### A crystal with a set formation energy, chosen from crystals that contain silver

The task is to find, among 11 crystals that contain silver, a crystal whose formation energy lies within 0.0300 eV/atom of -0.2602 eV/atom. Candidates are calculated one after the other with PBE in VASP 6.6.1. The following table lists the candidates and their mean atomic masses, which are already known.

| candidate | structure | mean atomic mass (u) |
|---|---|---|
| Ag4Sn | Ccce | 110.04 |
| AgHgAsS3 | Cc | 79.93 |
| Cs2InAgCl6 | Fm-3m | 70.12 |
| CuAg2Br2Cl | P3m1 | 79.09 |
| AlIn3Ag4Te8 | C2 | 113.98 |
| Ag4Te6CO | P-62m | 102.09 |
| CoAgO2 | P6_3mc | 49.70 |
| Ag3Pd | I4/mmm | 107.51 |
| InAgTeO | P3m1 | 91.57 |
| Li3Cd3Ag6Sn4 | Cm | 92.51 |
| Ag2F | CdI2 type | 78.25 |

Among crystals that contain silver, a higher mean atomic mass has mostly gone with a higher formation energy in earlier results, and the search uses this as a guide.

The first result is that of Ag4Te6CO: 0.2165 eV/atom.

This is too high, so a crystal with a lower mean atomic mass is next: AgHgAsS3, whose mean atomic mass is 79.93 u. It gives -0.1198 eV/atom.

A straight line through the last two results puts the target at a mean atomic mass of about 70.68 u. Of the candidates left, Cs2InAgCl6 comes nearest (70.12 u), and it gives -1.4142 eV/atom.

According to a straight line through the last two results, a mean atomic mass of about 78.87 u should meet the target. The closest of the remaining crystals is CuAg2Br2Cl, with 79.09 u, which gives -0.3176 eV/atom.

Taken together, the results so far and the rule that guided the search place the mean atomic mass of the wanted crystal between 79.09 u and 79.93 u. None of the candidates still untried falls within that interval, so the search ends here after four runs. The closest result was that of CuAg2Br2Cl, at -0.3176 eV/atom.